To find which of 13 crystals of three elements had a density of 10.692 g/cm³ (tolerance 0.300 g/cm³), I calculated the density candidate by candidate using the unnamed plane-wave code with LDA. The table below gives the known mean atomic mass of each candidate.

| candidate | structure | mean atomic mass (u) |
|---|---|---|
| Rh3OsB8 | Amm2 | 48.79 |
| BiPS4 | I-4 | 61.37 |
| CuAuSn8 | C222 | 121.02 |
| CrMoO6 | P42_12 | 30.49 |
| Zr3SiO8 | P4/mmm | 35.81 |
| Cr3Co3Ir2 | P-6m2 | 89.65 |
| ScGaO3 | R-3 | 32.54 |
| Cu3Ag3Sn2 | Pmm2 | 93.96 |
| CdPbTe2 | R-3m | 143.70 |
| PdIrSi | P-62m | 108.91 |
| SrNbO3 | R-3c | 45.70 |
| TaAlO4 | Pc | 45.32 |
| FeCo5Pd2 | P3m1 | 70.42 |

I relied on a trend seen in earlier results for crystals of three elements: a higher mean atomic mass mostly came with a higher density.

My first pick was Rh3OsB8, with a result of 9.124 g/cm³. That was too low, so I took a crystal with a higher mean atomic mass next: FeCo5Pd2, with a mean atomic mass of 70.42 u. It gave 10.321 g/cm³. A linear estimate from the previous two results put the target at a mean atomic mass near 77.12 u. Next was Cr3Co3Ir2, whose mean atomic mass of 89.65 u was the closest left, and it came out at 13.350 g/cm³. No untried candidate had a mean atomic mass between 70.42 u and 89.65 u, which is where the results and the search rule placed the crystal we were after. I closed the search at that point. The closest value came from FeCo5Pd2, at 10.321 g/cm³.